This memo reports a search among 9 crystals of space group P6/mmm that contain tin for one with a volume per atom of 20.40 Å³, to within 0.20 Å³. Candidates are calculated one after another with PBE using GPAW 26.7.0.

For guidance, the table gives the already known mean atomic mass of every candidate.

```
candidate,mean atomic mass (u)
YMn6Sn6,87
LaYRh6Sn4,110
CoSn,89
LuMn6Ge2Sn4,87
ScMn6Ge2Sn4,77
FeSn,87
AgSn2,115
LaYRu6Sn4,109
LaCu3Sn2,94
```

Guided by earlier results for crystals of space group P6/mmm that contain tin, where a higher mean atomic mass mostly came with a larger volume per atom, the search picks candidates accordingly. LaYRu6Sn4 was calculated first and gives 20.06 Å³. The value is below target. A higher mean atomic mass should help, so LaYRh6Sn4 (mean atomic mass 110 u) was run next and gives 20.21 Å³. The crystal meets the requirement, so no further candidates are checked. Total: two runs.